PET-OMat-S+D3(BJ) calculations in UPET are run on 11 arsenic-doped crystals that contain selenium, one at a time, until one shows a substitution energy of 0.79 eV within 0.07 eV. Known changes in volume per atom from earlier calculations, one per candidate:

```
candidate   crystal structure                                                                defect  change in volume (%)
WMo3Se3S5                  Pm                                            As-doped, cell of 24 atoms                 −0.78
WMoSe2S2                 P3m1                                            As-doped, cell of 24 atoms                  0.31
ZrHf2Se4S2                 Cm                                            As-doped, cell of 27 atoms                 −0.02
InSbTe2Se                 R3m                                            As-doped, cell of 35 atoms                 −1.60
Ga2SeS                 P6_3mc  As-doped, −1.5% biaxial strain in the (0001) plane, cell of 32 atoms                 −0.20
Hf3SeS5                  P3m1                                            As-doped, cell of 36 atoms                  0.35
Sb2TeSe2                 R-3m                                            As-doped, cell of 35 atoms                 −1.95
GaTlTeSe                P-6m2                                            As-doped, cell of 32 atoms                 −1.56
ZnSe2                    Pa-3                                            As-doped, cell of 24 atoms                 −0.19
GaCuSe2                 I-42d                                            As-doped, cell of 32 atoms                  1.34
PtSnSe2S2                P3m1                                            As-doped, cell of 36 atoms                 −0.50
```

Among arsenic-doped crystals that contain selenium, a larger change in volume per atom has mostly gone with a higher substitution energy in earlier results, and the search uses this. We begin with As-doped GaTlTeSe. Its substitution energy comes out as 0.88 eV. The result lies above the target. A crystal with a smaller change in volume per atom comes next, As-doped InSbTe2Se (−1.60 %), and gives 0.77 eV. With this result, the crystal fits the target of 0.79 eV, and no further candidates are needed. The search took two runs.